### NiAs (NiAs type): locating the biaxial strain in the (0001) plane that yields a chosen basal-plane product of resistivity and mean free path

Target for this series: a basal-plane product of resistivity and mean free path of 7.92 ×10⁻¹⁶ Ω m² for NiAs (NiAs type), within 0.03 ×10⁻¹⁶ Ω m², by adjusting the biaxial strain in the (0001) plane. Calculations are done with PBEsol in VASP. Only the settings -2, -1, 0, +1 and +2 % were available for the calculations.

The initial run at 0 % returned 8.16 ×10⁻¹⁶ Ω m².

As the value is too high and the direction is not yet known, a second point was calculated at +1 %. The result was 7.91 ×10⁻¹⁶ Ω m².

This result falls within the accepted tolerance around the target of 7.92 ×10⁻¹⁶ Ω m². No further setting was tested.